This entry searches for the strain along [110] under uniaxial stress at which PbS (rock salt) has a mean nearest-neighbour distance of 3.003 Å, within 0.001 Å. All runs use PBE in CP2K. Runs are available only at 0, +1.5, +3 and +4.5 %.

First run: 0 %, giving 3.009 Å. The first run sat at an extreme setting and came out too high. That leaves settings on one side only. +3 % is next. It gives 3.003 Å. That is close enough to 3.003 Å. Search done after two runs.